This search asks which biaxial strain in the (001) plane gives SnO2 (rutile) a volume per atom of 12.452 Å³, within 0.030 Å³. The calculations are done with PBEsol in Quantum ESPRESSO. Runs can be done at 0, +1, +2 and +3 %, but not at any setting in between or beyond.

The search begins at 0 %, with a result of 12.188 Å³.

So far the value is too low. Since stretching a crystal usually gives it more volume, the next setting to try is +1 %, which gives 12.349 Å³.

Drawing a straight line through the last two points puts the target near +1.6 %, so we run at +2 %, the closest setting available, and get 12.515 Å³.

None of the available settings works. The target of 12.452 Å³ falls between the results for the neighbours +1 % and +2 %, and both miss by more than the tolerance. Of the two, +2 % comes closest with 12.515 Å³. A straight line between the results suggests about +1.6 %.